The question for Fe (bcc) is at which share of Fe replaced by Mn its density of states near the Fermi level reaches 0.937 states/eV per atom, within 0.006 states/eV per atom. I am answering it with PBEsol calculations in VASP. My runs are restricted to 0, 3.12, 6.25 and 12.5 %.

At 12.5 % I get 1.089 states/eV per atom. Since the first value, taken at one end of the available settings, was too high, the remaining candidates all lie on a single side. Next comes 6.25 %, and it gives 0.980 states/eV per atom. A straight line through the last two runs reaches the target at about 3.8 %. The nearest available setting is 3.12 %, which gives 0.953 states/eV per atom. From a straight line through the two most recent points, the target should be near 1.3 %. Running at 0 %, the closest available setting, gives 0.937 states/eV per atom. This meets the target within the tolerance, so I concluded the search after four runs.